The aim of this search is the biaxial strain in the (010) plane that brings the in-plane stress of CoCuAg2 (P2/m) to 1.710 GPa within 0.300 GPa. All runs use EAM in LAMMPS. My runs are restricted to -1.6, -0.8, +0.8 and +1.6 %.

I started at −1.6 %, which gives −3.392 GPa. The value so far was too low. Since more stretching needs more tensile stress, I moved to +0.8 %, on the side this points to, and obtained 1.698 GPa. This is within the tolerance, so I stopped the search after two runs.